### Screening crystals of four elements for a chosen density

Which of 12 crystals of four elements has a density of 16.0 g/cm³, within 0.3 g/cm³? To answer this, the density was calculated one candidate at a time using SevenNet-0 in SevenNet 0.13.0. For each candidate, the mean atomic mass is already known, as shown in the table below.

```
candidate            mean atomic mass (u)
La4TeSeO4 (P2/m)                    82.62
In2Cd3SiO8 (Cm)                     51.64
NbAlCoIr (P4mm)                     92.76
CoCuW8Si2 (P422)                   137.45
Ti2CoPtSi2 (P2_1/m)                 67.65
MgGe2SnN4 (Cm)                      43.04
ZrTiW3C5 (R3m)                      75.07
LiHfFeO4 (I-4m2)                    43.61
Zr2HfTiO8 (P-1)                     44.73
SrLaInO4 (I4mm)                     57.91
Hf2Ti3VN6 (Cm)                      52.96
BaCaFeH6 (F-43m)                    26.59
```

Previous results for crystals of four elements reveal a tendency for a higher mean atomic mass to accompany a higher density, and the candidates were chosen with this in mind.

1. I started with Zr2HfTiO8, and its density comes out as 5.9 g/cm³.
2. Because the last result is too low, CoCuW8Si2 was taken next, as its mean atomic mass of 137.45 u is higher, and the calculation gives 15.8 g/cm³.

This is close enough to the target of 16.0 g/cm³, so this crystal is the one that was sought, found after two runs.